## Protocol: finding a chosen mean nearest-neighbour distance within a set of crystals of space group Pm

Which of 12 crystals of space group Pm has a mean nearest-neighbour distance of 1.978 Å, within 0.030 Å? The mean nearest-neighbour distance is calculated for one candidate at a time with r2SCAN in VASP 6.6.1.

The table gives the known mean atomic mass of all candidates.

| candidate | mean atomic mass (u) |
|---|---|
| ZrNbNi2 | 75.38 |
| Ge4Bi3SbTe10 | 128.62 |
| Ta3Nb3C4N2 | 74.80 |
| Ti4Ta2NbMoC8 | 52.39 |
| AlIn7Sb2N6 | 72.39 |
| Pt8Si7Ge | 114.37 |
| Ta2NbPC2 | 84.97 |
| In4Au4Sn3Sb | 143.75 |
| Si7C | 26.08 |
| FeHSeO | 37.96 |
| MgZn2CdO4 | 41.43 |
| ZrHf3Si2Ge2 | 103.52 |

A guide for the search comes from earlier results for crystals of space group Pm. Within this group, a higher mean atomic mass mostly goes with a larger mean nearest-neighbour distance. Starting with Pt8Si7Ge, the calculated mean nearest-neighbour distance is 2.423 Å. The value is too high, so the search turns to a lower mean atomic mass: AlIn7Sb2N6, at 72.39 u, gives 2.175 Å. A linear estimate from the last two results places the target near a mean atomic mass of 39.04 u. The closest remaining candidate is FeHSeO, with 37.96 u, which yields 1.620 Å. Assuming a linear relation through the last two results, the target corresponds to a mean atomic mass of about 60.17 u. The remaining candidate closest to this is Ti4Ta2NbMoC8, with a mean atomic mass of 52.39 u, and it yields 2.185 Å. A straight line through the last two results puts the target at a mean atomic mass of about 47.10 u. Of the remaining candidates, MgZn2CdO4 comes nearest (41.43 u), and it gives 1.992 Å. This crystal is the one that was looked for, so the search ends here.